What pressure gives Os (hcp) a Fermi velocity of 8.013 ×10⁵ m/s, within 0.007 ×10⁵ m/s? PBE calculations in Elk provide the answer. All structures had first been relaxed, using PBEsol. The choice is limited to 0, 1.5, 3 and 6 GPa, since runs are possible only there.

The search starts at 6 GPa, which gives 8.152 ×10⁵ m/s.

At the first setting, which lies at one end of those available, the value is too high. It follows that the next candidate is 3 GPa. This run gives 8.084 ×10⁵ m/s.

The last two runs, joined by a straight line, point to about -0.1 GPa. At 0 GPa, the nearest available setting, the value is 8.015 ×10⁵ m/s.

The search therefore ends, since the result is within the tolerance.